### Biaxial strain in its plane needed for a chosen band gap in InBiSb4Te3Se6 (single layer)

I look for the biaxial strain in its plane that gives InBiSb4Te3Se6 (single layer) a band gap of 0.609 eV, within 0.004 eV. Method: PBEsol, run in VASP. I have no settings other than 0, +1.2, +2.4 and +4.8 % to work with.

I begin with 0 % and get 0.634 eV. Since the first run sat at an extreme setting and gave too high a value, only one direction is left to search. The next run used +2.4 %. It gave 0.609 eV. This is close enough to 0.609 eV. The search ends after two runs.